The band gap of 12 crystals of four elements is not yet known. One with 3.27 eV, within 0.20 eV, is wanted. They are calculated one at a time with MS2 in GPAW. Before these calculations, all crystal structures had been relaxed with PBEsol. Known beforehand is the mean atomic mass of every candidate:

```
candidate   structure  mean atomic mass (u)
InCuTeO          Pmm2                    80
Cs2MnTlF6       Fm-3m                    64
Ta2CuAgO6         R32                    63
VIn2PO8          Amm2                    37
AlGa2InO6          R3                    38
AlGaB2N4           Cm                    22
GaIn3As2P2         Cm                    78
GaBSbAs          P3m1                    69
GaIn2TlTe4       I222                   127
Al2In2PN3          Pm                    45
KLi2CuO2         I4mm                    25
Li2TiWO6           R3                    34
```

Earlier results for crystals of four elements show that a higher mean atomic mass mostly goes with a smaller band gap. This guides the choice among the candidates. The first candidate is Li2TiWO6. Its band gap comes out at 3.90 eV. That is too high. The next candidate has a higher mean atomic mass. It is Al2In2PN3, at 45 u, and it gives 0.00 eV. A linear estimate from the last two results gives a mean atomic mass of about 36 u. The nearest remaining candidate is VIn2PO8, with 37 u. Its result is 3.21 eV. This crystal is the one sought. No further candidates need checking.